Calculations with optB88-vdW in SIESTA are used to find, among 13 point defects in crystals that contain indium, a crystal whose change in volume per atom equals 1.83 % to within 0.10 %. Only one candidate is calculated at a time. For each candidate, the distance to the site's neighbours has been obtained in earlier calculations. These values are collected in the table below.

```
candidate    crystal structure                      defect  mean distance to neighbours (Å)
In4Sb3As                 P-43m  Si-doped, cell of 32 atoms                            2.651
GaIn3Sb4                    Cm                     12.5% S                            2.709
InF3                      R-3c  Ga-doped, cell of 32 atoms                            1.952
Ba2LiInO4               P4/mmm                    12.5% La                            2.665
LiIn2Cu3                 P-3m1                    5.56% Ag                            2.738
AlGa4In2Sb7                R3m                    4.76% Se                            2.743
InAgSe2                  I-42d                      25% Zn                            2.541
In2Pt             antifluorite                    6.25% Sn                            3.023
AlInCu                    Amm2                      25% Hg                            3.090
GaInF6                     R-3  Si-doped, cell of 32 atoms                            1.753
GaIn2Te3                 P-3m1                      25% Sn                            3.202
AlInSbP                     Cm  Fe-doped, cell of 24 atoms                            2.430
AlInAs2                  P-4m2                    12.5% Sn                            2.736
```

The choice of the next candidate was guided by earlier results for point defects in crystals that contain indium, according to which the change in volume per atom mostly rises with the distance to the site's neighbours. The first candidate is Si-doped GaInF6, for which a change in volume per atom of −1.57 % is obtained. As the value falls short of the target, a candidate with a larger distance to the site's neighbours is chosen, namely AlInAs2 with 12.5% Sn (2.736 Å), which yields 1.19 %. The straight line through the latest two results reaches the target near a distance to the site's neighbours of 2.964 Å. In2Pt with 6.25% Sn, whose distance to the site's neighbours of 3.023 Å is the closest of the remaining candidates, is calculated next and gives 1.77 %. As this value lies within the tolerance of the target, the search among the crystals was concluded with this candidate.